## Searching among crystals that contain vanadium for a crystal with a chosen volume per atom

Target for this search: a volume per atom of 13.90 Å³, within 0.40 Å³, among 12 crystals that contain vanadium. Candidates are calculated in turn with MACE-MPA-0 in MACE 0.3.16.

Each candidate comes with a known mean atomic mass, listed here.

```
candidate      structure  mean atomic mass (u)
VMn2Sn              Ama2                    70
TiVGe4              F222                    65
VPd3          Cu3Au type                    93
VMnB2               Amm2                    32
VTl2CS             P-6m2                   101
VO2                 C2/m                    28
Li4TaV2BiO12          R3                    36
TiNb2VSe8           C2/m                    76
TaVC2               Pmm2                    64
TaV2MoP4           P-6m2                    63
TiNbVN3             Imm2                    39
NbVSiC            P4/mmm                    46
```

For crystals that contain vanadium, earlier results indicate that volume per atom is mostly larger where mean atomic mass is higher. The search uses this to pick candidates.

The first candidate is Li4TaV2BiO12, with a volume per atom of 10.59 Å³. Since the result is too low, TaV2MoP4 is chosen next for its higher mean atomic mass of 63 u, and it gives 14.15 Å³. The search is complete after two runs, since this crystal meets the target.